**Crystals of two elements: selection by density**

Calculations with PBE in VASP 6.6.1 are made for one candidate after another, to find which of 12 crystals of two elements has a density of 5.83 g/cm³ within 0.40 g/cm³. The mean atomic mass is already known for each candidate and is listed below.

| candidate | structure | mean atomic mass (u) |
|---|---|---|
| AgAs2 | Pa-3 | 85.9 |
| AuPd3 | Cu3Au type | 129.1 |
| NbAl2 | fluorite | 49.0 |
| Sn3N4 | P6_3/m | 58.9 |
| MoSb | WC type | 108.9 |
| NaTl | Fd-3m | 113.7 |
| BaSe2 | C2/c | 98.4 |
| NiBi2 | C2/m | 158.9 |
| AlN | WC type | 20.5 |
| NiO2 | Fd-3m | 30.2 |
| Ta3Ga | Pm-3n | 153.1 |
| Ge3Sn | Pmn2_1 | 84.1 |

For crystals of two elements, previous results indicate that the density is mostly higher where the mean atomic mass is higher. Candidates are chosen accordingly. First, AuPd3 is calculated, giving 13.45 g/cm³. The result exceeds the target, so the search turns to a lower mean atomic mass. With NiO2, whose mean atomic mass is 30.2 u, the value is 4.73 g/cm³. A straight line through the last two results puts the target at a mean atomic mass of about 42.7 u. Of the candidates left, NbAl2 comes nearest (49.0 u), and it gives 4.00 g/cm³. The result for NbAl2 moved away from the target, contrary to the rule of thumb. The mean atomic mass therefore does not decide the matter alone. The search continues. Since the result is too low, Sn3N4 is chosen next for its higher mean atomic mass of 58.9 u. The result is 5.70 g/cm³. This crystal fulfils the requirement. No further candidates are examined.